Finding the pressure that gives V3Sn (P6_3/mmc) the wanted volume per atom

Using VASP 6.6.1 with r2SCAN, I searched for the pressure at which the volume per atom of V3Sn (P6_3/mmc) comes to 15.188 Å³, within 0.040 Å³. The runs are limited to the following settings: 0, 2, 4 and 8 GPa.

Starting at 0 GPa gives 15.400 Å³.

The value so far is too high. Since pressure lowers the volume per atom, the next run goes to 2 GPa, which gives 15.203 Å³.

Good enough. The search ends here, after two runs in total.